# Search for the biaxial strain in the (001) plane that yields a target in-plane stress in Cd2Hg2Te2SeS (Pmm2)

This search addresses the biaxial strain in the (001) plane at which Cd2Hg2Te2SeS (Pmm2) attains an in-plane stress of -0.33 GPa (tolerance 0.05 GPa), using CP2K at the LDA level. Calculations were restricted to -1, -0.5, +0.5 and +1 %.

The search is started at +0.5 %, where 0.23 GPa is obtained.

Because more stretching needs more tensile stress and the current value was too high, -1 % was chosen for the next run, giving -0.46 GPa.

The target is estimated at roughly -0.72 % by a straight line through the last two points. The calculation is performed at the nearest available setting, -0.5 %, giving -0.23 GPa.

No setting meets the tolerance. The neighbouring settings -1 % and -0.5 % give results either side of the target of -0.33 GPa, but neither lies close enough. The nearer is -0.5 %, with -0.23 GPa, and a straight line between the two results reaches -0.33 GPa at about -0.72 %.